For BiSbTe2Se (single layer) we set out to find the strain along the line at right angles to a shortest lattice vector under uniaxial stress at which its minimum direct gap reaches 1.878 eV, within 0.010 eV, by calculation with PBE0@PBE in GPAW. Structural relaxation had already been carried out with r2SCAN before these values were calculated. The calculations could only be carried out at 0, +1.5, +3 and +4.5 %, so the answer has to be read from these settings.

A first run at 0 % yielded 1.939 eV. After the first run, made at an extreme of the range, came out too high, the direction of the search was fixed, and the following run at +3 % produced 1.782 eV.

Drawing a straight line through the two most recent results puts the target near +1.2 %. We therefore chose +1.5 %, which is as close as the settings allow, and found 1.876 eV. Since this is within the tolerance, the search was complete.